Calculations with HSE06 in VASP 6.6.1 were used to find the biaxial strain in its plane at which the ionisation energy of CuF2 (single layer) is 9.754 eV, within 0.010 eV. The structures had been relaxed with PBEsol beforehand. Only 0, +1, +2 and +4 % can be run, and nothing in between.

At 0 % the result is 9.814 eV. Too high at the extreme setting means the remaining settings are all on one side. The next run uses +2 % and returns 9.700 eV. Fitting a line through the last two results puts the target near +1.1 %. I ran the nearest setting, +1 %: 9.755 eV. That is close enough to 9.754 eV to be within the tolerance, so no further runs are needed.